**Al2InN3 (P3m1): the biaxial strain in the (0001) plane required for a given band gap**

For Al2InN3 (P3m1), the biaxial strain in the (0001) plane was sought at which the band gap equals 0.9 eV, within 0.1 eV. The answer was obtained from LDA calculations in CP2K 2026.2. No runs can be made at settings other than -4.5, -3, -1.5 and 0 %.

First, a run at 0 % was made, giving 1.3 eV. Since the first run already used an extreme setting and its value came out too high, the search could only continue in one direction. The next run was made at −3 %, which gave 1.1 eV. This moved toward the target but not far enough, and the next run was made further on, at −4.5 %. It gave 0.9 eV. With this result the target of 0.9 eV is reached within the tolerance, and the search was ended after three runs.